Finding the right share of Ge replaced by Si for a chosen lattice parameter b in Ge3C2 (Imm2)

We look for the share of Ge replaced by Si that gives Ge3C2 (Imm2) a lattice parameter b of 17.16 Å, within 0.02 Å. Each run is a PET-OMat-S calculation in UPET 0.3.1. Runs were possible at a fixed set of settings only. These were 0, 16.7, 66.7, 83.3 and 100 %.

We start at 100 %. The result is 16.40 Å.

A value that is too low at an end of the range leaves just one direction to go. So the search moves to 66.7 %. This run gives 16.61 Å.

The change helped but fell short. A run further along, at 16.7 %, gives 17.16 Å.

The value is within the tolerance. No further runs are needed.